**Finding the pressure that gives La2ScRuO6 (P4/mmm) a chosen lattice parameter c**

The question is at which pressure the lattice parameter c of La2ScRuO6 (P4/mmm) reaches 7.88 Å, within 0.01 Å. Calculations with PBEsol in VASP 6.6.1 are used to answer it. Calculations are available only at 0, 1.5, 3 and 6 GPa.

At 1.5 GPa, the first calculation gives 7.94 Å.

Because pressure usually shortens the lattice parameters, the search can respond to a value that is too high in a definite way. It continues with 3 GPa. That run gives 7.92 Å.

Drawing a straight line through the two latest points places the target near 6.0 GPa. The run is made at 6 GPa, the nearest available setting, and gives 7.88 Å.

This result is within the tolerance. No further run is needed.